Task: find the biaxial strain in its plane at which the minimum direct gap of LaYGeI2 (single layer) reaches 0.577 eV, within 0.009 eV. We answer this with PW91+SOC calculations in VASP 6.6.1. The structures used here come from an earlier relaxation with PBE, which is another method. The available settings are -1.5, -0.75, 0, +0.75 and +1.5 %. No other values can be used.

First we calculate at +0.75 %. This gives 0.550 eV. The value is too low. We do not yet know the direction. A second run at -0.75 % gives 0.452 eV. A straight line through the last two points crosses the target near +1.16 %. The closest setting we can run is +1.5 %. It gives 0.596 eV. Settings +0.75 % and +1.5 % sit next to each other. The target 0.577 eV falls between their results. Neither is close enough. The nearer one is +1.5 %, with 0.596 eV. Drawing a line between them, we reach the target at about +1.19 %.